Our target is a volume per atom of 21.428 Å³ for NbSn2 (Fddd), with a tolerance of 0.006 Å³. The setting we vary is the strain along [010] under uniaxial stress, and each run uses LDA in VASP 6.6.1. The available settings are -0.5, 0, +0.5 and +1 %. Calculations at any other setting cannot be requested.

At 0 %, the first calculation gives 21.466 Å³. So far the result is too high, and stretching a crystal usually gives it more volume. The search therefore moves to −0.5 %, on the side that corrects this, and obtains 21.429 Å³. With that, the target is reached within the tolerance and the workflow stops.